### Finding the biaxial strain in the (0001) plane that gives GaIn2N3 (P-3m1) the wanted maximum zone-centre phonon frequency without LO shift

Task: find the biaxial strain in the (0001) plane at which the maximum zone-centre phonon frequency without LO shift of GaIn2N3 (P-3m1) reaches 510 cm⁻¹, within 2 cm⁻¹. We answer this with MACE-MPA-0 calculations in MACE. You can run the calculation at 0, +1, +2 and +3 %, but at no other setting.

At +2 %, the first run gives 495 cm⁻¹. The value is too low. We do not yet know the direction. A second run at 0 % gives 526 cm⁻¹.

A straight line through the last two points crosses the target near +1.0 %. The closest setting we can run is +1 %. It gives 510 cm⁻¹. This is close enough to 510 cm⁻¹. We stop after three runs.